Here the task is to pick, out of 8 films with (110) faces, one whose surface energy is 1.642 J/m², within 0.060 J/m². Each candidate is run separately with PBEsol in VASP.

Based on earlier calculations, the candidates have the following mean nearest-neighbour distance:

| candidate | crystal structure | film | mean nearest-neighbour distance (Å) |
|---|---|---|---|
| NaCl(110) | rock salt | 7.9 Å | 2.71 |
| NbInNi2(110) | P4/mmm | 6.6 Å | 2.54 |
| MnFe3(110) | P4/mmm | 3.9 Å | 2.41 |
| LaZn2(110) | Imma | 5.9 Å | 2.71 |
| RhO2(110) | rutile | 6.3 Å | 1.93 |
| CrB4(110) | Immm | 9.7 Å | 1.77 |
| Ni3Sn2Sb2(110) | C2/m | 11.4 Å | 2.52 |
| Al5CoNi4(110) | P4/mmm | 4.0 Å | 2.46 |

Earlier results for films with (110) faces show that those with a larger mean nearest-neighbour distance mostly have a lower surface energy, which helps guide the choice.

1. The first candidate is Ni3Sn2Sb2(110), and its surface energy comes out as 1.047 J/m².
2. To bring the value up, MnFe3(110) is next, as its mean nearest-neighbour distance is smaller (2.41 Å). The result is 3.061 J/m².
3. Drawing a straight line through the last two points, the target sits near a mean nearest-neighbour distance of 2.49 Å. The closest remaining candidate is Al5CoNi4(110) at 2.46 Å, which gives 2.006 J/m².

Unfortunately the search came up empty. What I have so far, combined with the rule used to pick candidates, says the wanted mean nearest-neighbour distance lies between 2.46 Å and 2.52 Å. None of the untried candidates falls in that range. Closest was Al5CoNi4(110), at 2.006 J/m².